Sn3Pb5Se8 (P2/m): strain normal to the plane as controlled by biaxial strain in the (001) plane

Using PET-OMat-S in UPET, the biaxial strain in the (001) plane was adjusted from run to run to bring the strain normal to the plane of Sn3Pb5Se8 (P2/m) to −0.8 %, within 0.2 %. The available settings are limited to -2, -1, +1 and +2 %.

Run 1 is at +2 % and gives −1.6 %.

It is known that a crystal that is stretched in a plane usually gets thinner across it. As the value at this point was too low, −1 % was chosen next and returned 0.8 %.

On a straight-line estimate the target falls at about +1.0 %, so the next run is at the nearest setting, +1 %. It gives −0.8 %.

This meets the target within the tolerance, and the search finished after three runs.